The task is to find, among 14 crystals of space group P3m1, a crystal whose volume per atom is 17.20 Å³ within 0.60 Å³. Each candidate is calculated in turn with rVV10, using the unnamed plane-wave code.

The following table gives the known mean atomic mass for every candidate.

```
candidate      mean atomic mass (u)
Zr2Te3Se                        107
Si3GeSnC3                        39
Ta2W2Te3Se2S3                   114
AlB5Sb2N4                        32
WSnSe4                          103
Sc4In2Sb3N3                      68
TiSnSeS3                         57
Re4Te5S3                        123
MoSnSe3S                         81
Sc3GeSbS7                        46
Al4B2Sb3N3                       45
ReW2SnS8                         77
ReW3Te4Se4                      130
Ga2AsI                           85
```

For crystals of space group P3m1, earlier results link mean atomic mass and volume per atom: where the mean atomic mass is higher, the volume per atom is mostly larger. This trend guides the choice.

1. For the first candidate, ReW2SnS8, the result is 19.74 Å³.
2. Above the target: the next choice is TiSnSeS3, with a lower mean atomic mass of 57 u, giving 22.66 Å³.
3. Against the rule of thumb, TiSnSeS3 moved the value away from the target. The mean atomic mass alone does not decide the outcome. As the result lies above the target, the next choice is Si3GeSnC3, with a lower mean atomic mass of 39 u. It gives 14.68 Å³.
4. The linear estimate from the last two results places the target near a mean atomic mass of 45 u. The closest candidate left is Al4B2Sb3N3 (45 u), which yields 16.79 Å³.

That meets the tolerance. The search ends here after four runs.